**Finding the biaxial strain in the (001) plane that sets the Drude plasma energy of Ir (fcc)**

We wish to know the biaxial strain in the (001) plane at which the Drude plasma energy of Ir (fcc) comes to 10.938 eV, give or take 0.060 eV. Calculations with r2SCAN, carried out in the unnamed code, will settle the question. The calculations can be carried out only at the following settings: -3, -1.5, 0, +1.5 and +3 %.

The opening run is made at -3 %, and it returns 11.228 eV. The opening run, at an extreme setting, gave too high a value. That leaves settings on a single side. Next is -1.5 %, with a result of 11.046 eV.

The straight line through the last pair of points crosses the target at about -0.6 %, so the next run is at 0 %, the nearest setting. It yields 10.768 eV. The search therefore ends without a setting that satisfies the tolerance. Settings -1.5 % and 0 % are neighbours and their results bracket 10.938 eV, yet both miss it by too much. The best we can offer is -1.5 %, with 11.046 eV, and a linear estimate puts the target at about -0.9 %.

Below, the runs just described are set out in the order in which they were carried out.

```
strain (%)  Drude plasma energy (eV)
-3                            11.228
-1.5                          11.046
0                             10.768
```